Here I looked for the biaxial strain in the (111) plane that gives Ba2CaOsO6 (Fm-3m) a volume per atom of 14.514 Å³, allowing a deviation of 0.020 Å³. All runs used PBEsol in GPAW. Since the calculations can only be done at 0, +0.75, +1.5 and +2.25 %, the question really comes down to which of these settings gets closest.

The first run, at 0 %, gives 14.383 Å³. The current result is too low, and stretching a crystal usually gives it more volume. Putting those two together, the next setting to try was +1.5 %. It gave 14.629 Å³. From the last two runs, a linear estimate gives about +0.80 %. Taking the nearest available setting, +0.75 %, the result is 14.503 Å³. That is within the tolerance, so the search stops here.